The task: find the strain along [010] under uniaxial stress at which TaNbCN (Cm) has a density of 11.352 g/cm³, give or take 0.007 g/cm³. Each trial is a MACE-MPA-0 calculation run in MACE. The available settings are limited to -3.6, -2.4, -1.2 and 0 %.

Our first try is at 0 %, and it comes out at 11.303 g/cm³. So far the result is too low. Here it helps that stretching a crystal usually lowers its density. Following that, we move to -2.4 %, which gives 11.404 g/cm³. A linear estimate from the last two runs puts the target at roughly -1.2 %. The nearest setting we can use is -1.2 %, which gives 11.354 g/cm³. We are within the tolerance now, and the search stops.